The task is to find the thickness of a film with (001) faces at which SrSi2 (P4_132) has a work function of 2.976 eV, within 0.010 eV. I use AM05 in SIESTA for the calculations. The crystal structures come from an earlier relaxation with r2SCAN. Runs are available at 4.9, 6.6, 8.2 and 9.8 Å and at no other setting.

Starting at 9.8 Å, I obtain 3.183 eV.

Too high on the first run, at a setting that cannot be pushed further: so the remaining candidates all lie on one side. The next run uses 8.2 Å and gives 3.154 eV.

Still not far enough, although the direction is right. The run at 4.9 Å gives 2.903 eV.

The runs at 4.9 Å and 8.2 Å lie on either side of the target. I pick 6.6 Å between them and get 2.977 eV.

That is close enough to 2.976 eV, and the search ends.

The table below lists all the runs I have just described, in the order in which I made them.

\begin{tabular}{lr}
\hline
thickness (Å) & work function (eV) \\
\hline
9.8 & 3.183 \\
8.2 & 3.154 \\
4.9 & 2.903 \\
6.6 & 2.977 \\
\hline
\end{tabular}